In this exercise we ask at which share of Zn replaced by Cd the band gap of ZnS (zinc blende) reaches 1.65 eV, within 0.05 eV. We answer it with PBE calculations in VASP. The available settings are limited to 0, 25, 50, 75 and 100 %.

The first run, at 50 %, gives 1.36 eV. Too low so far. To see which way the value moves, we make a second run at 75 %, which gives 1.21 eV. A linear estimate from the last two runs puts the target at roughly 2 %. The nearest setting we can use is 0 %, which gives 2.02 eV. Using a linear estimate through the last two points gives about 34 %. The nearest setting is 25 %, and there the value is 1.68 eV. That is within the tolerance of the target, so no further runs are needed.